## Finding a target electron affinity among films that contain oxygen

We search among 14 films that contain oxygen for one with an electron affinity of 2.435 eV. A difference of 0.200 eV is allowed. Each candidate is calculated in turn with HSE06 in VASP. The structures used here come from an earlier relaxation with r2SCAN. The table shows the band gap for each candidate. These values come from earlier calculations.

```
candidate        crystal structure    film  band gap (eV)
Mg5ZnO6(010)                  Cmmm  19.0 Å           3.96
K2O(110)              antifluorite   9.0 Å           1.95
MgZnO2(11-20)                 P3m1   4.9 Å           3.81
ThSO(100)                   P4/nmm   7.9 Å           3.22
NiAsO4(110)                 I4_1md  13.2 Å           1.27
AuO(110)                    P2_1/c   7.8 Å           0.73
ZnO(110)                 rock salt  12.1 Å           1.63
ThSeO(100)                  P4/nmm  10.0 Å           2.32
LaCuSeO(100)                P4/nmm   8.0 Å           2.35
ZnSiO3(11-20)                  R3m   9.4 Å           4.59
ZnCdO2(010)                     Cm   8.5 Å           2.15
MgScGaO4(11-20)                R3m   6.6 Å           4.74
Ag2O3(110)                    Fdd2  12.1 Å           0.90
ThSiO4(110)               I4_1/amd  12.6 Å           5.88
```

For films that contain oxygen, earlier results link band gap and electron affinity. Where the band gap is larger, the electron affinity is mostly smaller. This helps us pick candidates.

Our first choice is ThSiO4(110). The calculated electron affinity is 2.220 eV.

The result is too low. A crystal with a smaller band gap should help. We choose MgScGaO4(11-20), at 4.74 eV, and get 2.147 eV.

This goes against our guide. The result for MgScGaO4(11-20) is further from the target. Clearly the band gap does not decide everything. The search goes on. As the value falls short of the target, the next candidate should have a smaller band gap. This is Mg5ZnO6(010), at 3.96 eV, which gives 1.514 eV.

The result for Mg5ZnO6(010) moved away from the target, against the rule of thumb. So the band gap is not all that counts. We continue the search. To raise the result, ThSO(100) is chosen, whose band gap is smaller (3.22 eV). Its value is 2.333 eV.

With this crystal the search is complete.